### The volume per atom of SrSc2HfO6 (Imm2) as the pressure is varied

This section finds the pressure that gives SrSc2HfO6 (Imm2) a volume per atom of 11.4 Å³, within 0.1 Å³. All runs used PBEsol as implemented in the unnamed plane-wave code. Only 0, 4, 8 and 16 GPa are available as settings for the runs.

At 0 GPa, the result is 12.5 Å³. The current result is too high. Because pressure lowers the volume per atom, the search moved to 8 GPa, which gave 11.9 Å³.

A straight line through the last two runs reaches the target at about 14.7 GPa. The nearest available setting is 16 GPa, which gives 11.4 Å³. The target was 11.4 Å³, and this result is within the tolerance. The search ended after three runs.